### Looking for a target minimum direct gap among crystals of space group R-3c that contain oxygen

The goal: among 9 crystals of space group R-3c that contain oxygen, find a minimum direct gap of 3.13 eV. Within 0.10 eV is fine. The minimum direct gap comes from LDA, run in SIESTA 5.4.2, candidate by candidate. Before these runs, the structures had already been relaxed, using PBE.

Here's the mean atomic mass of each candidate. That part is known already.

| candidate | mean atomic mass (u) |
|---|---|
| Al2O3 | 20.39 |
| Cs6Cl4O | 86.84 |
| In2O3 | 55.53 |
| Ga2O3 | 37.49 |
| LiBiO3 | 52.78 |
| Y2O3 | 45.16 |
| LiTaO3 | 47.18 |
| LiNbO3 | 29.57 |
| K3CO3F | 24.54 |

Earlier results on crystals of space group R-3c that contain oxygen tell us something. Mean atomic masses and minimum direct gaps mostly move in opposite directions there. A higher mean atomic mass points to a smaller minimum direct gap. That guides the search.

We start with Y2O3. Its minimum direct gap comes out at 4.46 eV. Above target. Next is In2O3, whose mean atomic mass is higher, at 55.53 u. We get 0.90 eV. From the last two points, a straight line gives a mean atomic mass of roughly 49.03 u. LiTaO3 is closest among the rest, at 47.18 u. We get 3.13 eV. So this is the crystal we were looking for.